### Adjusting the biaxial strain in the (010) plane to reach a target volume per atom in Ca3MnO4 (C2/m)

In this example, the biaxial strain in the (010) plane is sought at which the volume per atom of Ca3MnO4 (C2/m) reaches 12.996 Å³, within 0.010 Å³. The question is answered by calculations with rigid-ion Morse in LAMMPS. The choice of settings is limited, since a run can be set up only at -0.5, 0, +0.5 and +1 %.

The first run is made at -0.5 %, and a value of 12.914 Å³ is obtained. So far the result is too low. It is known that stretching a crystal usually gives it more volume. Accordingly, 0 % is tried next, and 12.993 Å³ is obtained. This is within the tolerance, so the search is complete.